**Biaxial strain in the (001) plane required for a given in-plane stress of Na2S (antifluorite)**

For Na2S (antifluorite), the biaxial strain in the (001) plane is varied until the calculated in-plane stress equals 1.358 GPa within 0.100 GPa. All runs use MACE-MPA-0+D3(BJ) in MACE 0.3.16. Only the following settings can be evaluated: -2, -1, +1 and +2 %.

The first run, at -1 %, gives -0.715 GPa.

With the result too low, the next setting is chosen on the side indicated by physics: more stretching needs more tensile stress. The run at +1 % returns 0.691 GPa.

The linear estimate based on the last two runs is approximately +1.9 %. The closest setting that can be used is +2 %, and it yields 1.355 GPa.

The result agrees with the target of 1.358 GPa within the tolerance, so no further runs are needed.